## On the choice of biaxial strain in the (001) plane for a specified density in In7As3P4 (Cm)

We determine the biaxial strain in the (001) plane for which the density of In7As3P4 (Cm) comes to 5.030 g/cm³, within 0.020 g/cm³, by a sequence of calculations with PBEsol in VASP. At settings other than -1.2, 0, +1.2 and +2.4 %, no runs could be done.

At +1.2 %, the first calculation yields 5.063 g/cm³.

The current result is too high, and stretching a crystal usually lowers its density. This fixes the side on which the next setting is chosen. At +2.4 % the calculation gives 4.981 g/cm³.

Between the adjacent settings +1.2 % and +2.4 % the result passes the target of 5.030 g/cm³ without either value lying within the tolerance. The nearest result is that of +1.2 %, 5.063 g/cm³. Interpolating linearly, the target would be reached at about +1.7 %.